We want to know at which pressure the change in volume per atom of C (diamond) comes to -0.7 %, allowing a deviation of 0.1 %. Calculations with LCBOP in LAMMPS 22 Jul 2025 give the answer. Calculations are available at 3, 6, 9 and 12 GPa and at no other settings.

We start at 9 GPa. This gives -1.9 %. We are below the target, but one run cannot tell us the direction. A second run at 6 GPa gives -1.3 %. From the last two runs, a linear estimate gives about 3.0 GPa. The run at 3 GPa, the nearest setting available, yields -0.7 %. Since this is close enough to -0.7 %, the search is complete.

The runs discussed above are gathered in the following table, listed in the order they were carried out.

| pressure (GPa) | change in volume (%) |
|---|---|
| 9 | -1.9 |
| 6 | -1.3 |
| 3 | -0.7 |